Matching a target mean nearest-neighbour distance within a set of crystals of space group Amm2

Objective: one of 15 crystals of space group Amm2 with a mean nearest-neighbour distance of 1.875 Å, to within 0.040 Å. Method: LDA in the unnamed plane-wave code, one candidate per run.

Known values of mean atomic mass for all candidates are as follows.

```
candidate    mean atomic mass (u)
BaTaNb2O6                    60.0
SrTaNb2O6                    55.0
AlCuTe2                      86.4
CaMgCo4O8                    30.6
V6BC3                        35.2
La2I3Cl3                     95.6
Sr5CaGeSnO2                  70.2
Hf2Ta3N5                     97.0
Cs2Nb2I3Br3                 107.2
Rh3OsB8                      48.8
YTi2CoH6                     25.0
NaTaO3                       50.4
CaTaNb2O6                    50.3
AlAgTe2                      97.5
BaTiO3                       46.6
```

Candidates are ordered using a trend found earlier for crystals of space group Amm2, in which a higher mean atomic mass mostly goes with a larger mean nearest-neighbour distance.

Initial candidate: AlAgTe2, with 2.739 Å. The next candidate, V6BC3, has a lower mean atomic mass of 35.2 u, chosen because the last result was too high. Its result is 2.047 Å. This is above the target, so the next candidate has a lower mean atomic mass: YTi2CoH6, with a mean atomic mass of 25.0 u. It gives 1.786 Å. Assuming a straight line through the last two results, the target lies at a mean atomic mass of about 28.5 u. CaMgCo4O8 (30.6 u) is closest and yields 1.899 Å. This crystal is therefore identified as the one sought, and no further candidates are examined.